For ZrSiC2 (R3m), the pressure is varied until the minimum direct gap is 2.418 eV within 0.004 eV. All runs use PBE0@PBE in GPAW. Structures were relaxed beforehand with r2SCAN. The settings open to calculation are 0, 5, 10 and 20 GPa, and no others.

First run at 0 GPa: 2.467 eV. Run one, at the limit of the range, gave too high a value, which leaves the settings on one side. Of these, 5 GPa is next and yields 2.442 eV.

Taking the last two runs as a straight line, the target falls at about 9.8 GPa. The closest setting available, 10 GPa, yields 2.420 eV. The result is within the tolerance, and the search stops.